Picking out one of the crystals that contain bromine with a given volume per atom

We have 10 crystals that contain bromine and want the one whose volume per atom is 18.2 Å³, within 0.8 Å³. Each candidate gets its own PET-OMAD-S calculation in UPET, one after another. For every candidate the mean atomic mass is already known, and here it is:

| candidate | structure | mean atomic mass (u) |
|---|---|---|
| CsKAgBiBr6 | F-43m | 97 |
| Cs3RbBr4 | Pm-3m | 100 |
| CsRbSnI2Br4 | I-4m2 | 101 |
| Cs2TeBr3Cl3 | Fmm2 | 82 |
| NaAgBrCl | R3m | 62 |
| CsAsBr4 | Cmmm | 88 |
| Ag2SeBr6 | Fm-3m | 86 |
| KAs4BrO6 | P6/mmm | 43 |
| Cs3RbPb4Br12 | Im-3m | 114 |
| Cs3LuBr6 | Fm-3m | 105 |

So, going by earlier results for crystals that contain bromine, a higher mean atomic mass mostly means a larger volume per atom, and that is how the candidate is chosen. Our first pick is CsRbSnI2Br4. It comes out at 37.1 Å³. We're above the target, so we pick KAs4BrO6, whose mean atomic mass of 43 u is lower. That gives 18.3 Å³. With that result, close to 18.2 Å³, this crystal is the one the search was looking for.